The question is which of 14 crystals of three elements has a mean nearest-neighbour distance of 1.9616 Å, within 0.0400 Å. The mean nearest-neighbour distance is calculated for one candidate at a time with PET-OMAD-S in UPET 0.3.1. The candidates are listed below together with their mean atomic mass, which is known in advance.

| candidate | structure | mean atomic mass (u) |
|---|---|---|
| Ta2Al5Ag | P4/mmm | 75.58 |
| SnPb3S4 | Pm-3m | 108.57 |
| AlAuTe2 | R-3m | 119.79 |
| Mg3ZnS4 | R-3m | 33.32 |
| Ag5Cl4F | I4/mmm | 70.01 |
| Si4GeSn3 | P-43m | 67.64 |
| Ni2NCl | P-4m2 | 41.71 |
| RbBSe3 | P2_1/c | 66.64 |
| B4AsP3 | Cm | 26.39 |
| Mg4PI5 | P-62m | 76.27 |
| AlGa3Sb4 | Cc | 90.40 |
| TaBiO4 | P-4m2 | 75.65 |
| LiGaC | half-Heusler | 29.56 |
| ZrHf3Si4 | Pmm2 | 92.38 |

In earlier results for crystals of three elements, the mean nearest-neighbour distances and mean atomic masses mostly rise together: a higher mean atomic mass goes with a larger mean nearest-neighbour distance. The search draws on this.

For LiGaC, the first candidate, the result is 2.1384 Å.

The result lies above the target. Moving to a lower mean atomic mass, the next candidate is B4AsP3 (26.39 u), which gives 1.9657 Å.

This crystal is therefore the one sought, and the search ends here.